Target: a density of 4.609 g/cm³ ± 0.009 g/cm³ for InP (zinc blende). Parameter varied: pressure. Method: GFN1-xTB, tblite 0.8.0. Calculations can be carried out at the following settings only: 0, 1, 2 and 3 GPa.

At 2 GPa the first result is 4.667 g/cm³. The current result is too high. It is known that pressure raises the density, so the search moves to 0 GPa, where the value is 4.540 g/cm³. A straight line through the last two runs reaches the target at about 1.1 GPa. The nearest available setting is 1 GPa, which gives 4.605 g/cm³. The result agrees with the target of 4.609 g/cm³ to within the tolerance, so the search is complete after three runs.